The task is to find, among 13 crystals that contain antimony, a crystal with a band gap of 0.304 eV give or take 0.030 eV. We work through the candidates one by one, using revPBE in GPAW. The structures used here come from an earlier relaxation with PBEsol. The table below lists the mean atomic mass of each candidate, which is already known.

```
candidate	structure	mean atomic mass (u)
Al2In4SbP5	Pm	65.82
AlBSb2	P3m1	70.33
Sb3Se8	R-3	90.64
Na3Sb	P6_3/mmc	47.68
AlGaSbN	Pmm2	58.12
GaAlSb2	P3m1	85.06
AlGaSbP	P222_1	62.36
Ga4SbAs2P	P-42m	72.68
Cs2NaSbCl6	P4/mmm	62.33
Ga10SbAs2P7	Pm	59.28
GaInSb2	P3m1	107.02
In4Sb2AsP	Pmm2	101.09
Al3Ga4InSb8	P1	90.55
```

We can use what earlier results tell us about crystals that contain antimony. In these, the ones with a higher mean atomic mass mostly have a smaller band gap, and this steers the search.

Starting with Al3Ga4InSb8, we find a band gap of 0.258 eV. The result is below the target. We therefore move to a lower mean atomic mass and try Ga4SbAs2P (72.68 u), which gives 0.301 eV. This is the crystal that meets the target, found after two runs.